## Screening crystals that contain selenium for a target maximum zone-centre phonon frequency without LO shift

Which of 14 crystals that contain selenium has a maximum zone-centre phonon frequency without LO shift of 3147 cm⁻¹, within 100 cm⁻¹? We calculate the maximum zone-centre phonon frequency without LO shift with rVV10 in the unnamed code, one candidate at a time. For each candidate, the mean nearest-neighbour distance is available from earlier calculations:

| candidate | structure | mean nearest-neighbour distance (Å) |
|---|---|---|
| Sb4Te4SeS | P2/m | 3.02 |
| PtMoSe4 | P-6m2 | 2.59 |
| HSeC2 | C2/c | 1.37 |
| Bi5PTe3Se3 | P3m1 | 3.02 |
| Hf3SeS5 | R3 | 2.58 |
| Pt2TeSe2S | P3m1 | 2.58 |
| WSe2 | R3m | 2.57 |
| W2Te3Se | P3m1 | 2.71 |
| GeSb2Te3Se | R3m | 2.97 |
| ZrSeS | P3m1 | 2.63 |
| Sn3TeSe8 | R-3m | 2.79 |
| Ti3SeS5 | R3 | 2.45 |
| ZnGeSe2 | P4mm | 2.61 |
| PH2SeC8F3 | P-1 | 1.36 |

Among crystals that contain selenium, a larger mean nearest-neighbour distance has mostly gone with a lower maximum zone-centre phonon frequency without LO shift in earlier results. This guides which candidate to try next.

The first candidate is PtMoSe4, and its maximum zone-centre phonon frequency without LO shift comes out as 309 cm⁻¹.

The result is too low. Going to a smaller mean nearest-neighbour distance leads us to HSeC2 (mean nearest-neighbour distance 1.37 Å), with a result of 3139 cm⁻¹.

The result is within the tolerance, so this is the crystal we were looking for.